This page records a search for the biaxial strain in the (11-20) plane that brings the minimum direct gap of ZnTe (wurtzite) to 1.34 eV (tolerance 0.02 eV), using PBEsol+D3(BJ) as implemented in SIESTA. Calculations are available only at 0, +1, +2 and +3 %.

Starting at 0 %, the calculation returns 1.48 eV. The value from the first run, taken at an end of the range, was too high. Since the search cannot go further in that direction, it proceeds to +1 %, where the value is 1.34 eV. The result is within the tolerance, so no further runs are needed. The search required two runs in total.